## A search among crystals of space group P2/m that contain carbon for a chosen density of states near the Fermi level

Here the question is which of 10 crystals of space group P2/m that contain carbon reaches a density of states near the Fermi level of 0.308 states/eV per atom, give or take 0.007 states/eV per atom. The density of states near the Fermi level is computed for one candidate at a time, with PBEsol in VASP. The following table lists the candidates together with their known mean atomic mass.

| candidate | mean atomic mass (u) |
|---|---|
| CrMoSe2C2 | 54.99 |
| HfTa2NbC4 | 85.17 |
| CrMoC2S2 | 39.35 |
| TiTa2NbC4 | 68.84 |
| Ta2W2CN | 125.93 |
| ZrHfCN | 73.93 |
| TiTa2VC4 | 63.59 |
| CrMoTe2C2 | 71.19 |
| TaNbC | 95.29 |
| SrNb2C2 | 59.49 |

We can use a trend from earlier results for crystals of space group P2/m that contain carbon: those with a higher mean atomic mass mostly show a lower density of states near the Fermi level.

CrMoTe2C2 is the first candidate. Its result is 0.452 states/eV per atom. Since the result is above the target, the next candidate should have a higher mean atomic mass. We choose TaNbC (95.29 u), which gives 0.311 states/eV per atom. The result is within the tolerance, so this is the crystal we were looking for.